On the biaxial strain in the (0001) plane at which Ir (hcp) attains a prescribed density of states near the Fermi level

The question is at which biaxial strain in the (0001) plane the density of states near the Fermi level of Ir (hcp) reaches 1.103 states/eV per atom, to within 0.006 states/eV per atom. Calculations with VASP 6.6.1 at the r2SCAN level are used to answer it. Calculations are, however, available only at -2, -1, 0, +1 and +2 %, so the answer must be drawn from these settings alone.

At 0 %, the calculation yields 1.156 states/eV per atom. To learn how the value responds, a second calculation is carried out at -1 %, the first having come out too high. It yields 1.118 states/eV per atom. The direction was correct and the distance insufficient. A run at -2 %, further along, gives 1.090 states/eV per atom. Between the neighbouring settings -2 % and -1 % the result passes through the target of 1.103 states/eV per atom, but neither setting brings it within the tolerance. The nearest result is that of -2 %, namely 1.090 states/eV per atom. Interpolating linearly, the target would be reached at approximately -1.5 %.